Runs with PBEsol in VASP are used to find the biaxial strain in the (110) plane at which Ba2TaInO6 (P4/mmm) has a volume per atom of 14.27 Å³, to within 0.01 Å³. Calculations are available only at the following settings: -1.5, -1, -0.5 and 0 %.

A first calculation at 0 % gives 14.37 Å³. The next run uses -0.5 % and gives 14.27 Å³. This choice follows from the value so far being too high, since stretching a crystal usually gives it more volume. The result agrees with the target of 14.27 Å³ within the tolerance, so the search stops here.